Among 10 films that contain lanthanum, a crystal with an ionisation energy of 8.0 eV, within 0.2 eV, was sought. Candidates were calculated one after another with HSE06@PBE in GPAW. The geometries used here came from an earlier relaxation with PBEsol.

Earlier calculations had already given the band gap of every candidate. These values were as follows.

```json
[
  {"candidate": "LaNbSi2O8(100)", "crystal structure": "I-4m2", "film": "10.3 Å", "band gap (eV)": 4.40},
  {"candidate": "La2O3(10-11)", "crystal structure": "P-3m1", "film": "8.9 Å", "band gap (eV)": 2.49},
  {"candidate": "LaLuO3(11-20)", "crystal structure": "P3m1", "film": "7.5 Å", "band gap (eV)": 4.37},
  {"candidate": "LaLuY2O6(11-20)", "crystal structure": "P3m1", "film": "5.5 Å", "band gap (eV)": 4.06},
  {"candidate": "La2SeO2(11-20)", "crystal structure": "P-3m1", "film": "4.0 Å", "band gap (eV)": 3.53},
  {"candidate": "La2SO2(11-20)", "crystal structure": "P-3m1", "film": "8.0 Å", "band gap (eV)": 3.77},
  {"candidate": "LaSO(110)", "crystal structure": "Cmce", "film": "8.0 Å", "band gap (eV)": 2.98},
  {"candidate": "BaLa2HfO6(001)", "crystal structure": "–", "film": "9 Å, La at the surface", "band gap (eV)": 4.20},
  {"candidate": "LaAlH6(11-20)", "crystal structure": "R-3m", "film": "16.1 Å", "band gap (eV)": 3.20},
  {"candidate": "LaAgF4(11-20)", "crystal structure": "R-3m", "film": "4.1 Å", "band gap (eV)": 5.46}
]
```

For films that contain lanthanum, earlier results showed that the ionisation energy was mostly higher where the band gap was larger. The search made use of this. Calculation began with LaSO(110), whose ionisation energy came out at 4.2 eV. The value lay below the target. LaAgF4(11-20), with a larger band gap of 5.46 eV, was calculated next and gave 8.1 eV. This crystal met the tolerance, and the search stopped after two runs.